### Finding the share of As replaced by P that gives AlGaIn2As4 (Pmm2) a target Debye temperature

For AlGaIn2As4 (Pmm2), I want the share of As replaced by P that puts the Debye temperature at 313.44 K, within 4.00 K. The runs use PET-OMat-S in UPET 0.3.1. Runs were possible only at 0, 25, 50, 75 and 100 %, so the answer is limited to these settings.

I start at 100 %, which gives 355.06 K. At the extreme setting used first, the computed value is too high. The remaining settings lie on a single side, and 50 % is taken next. It gives 311.73 K. It meets the target of 313.44 K within the tolerance, so I made no further runs. Exactly 313.44 K would correspond to about 52.0 %, interpolated between the runs.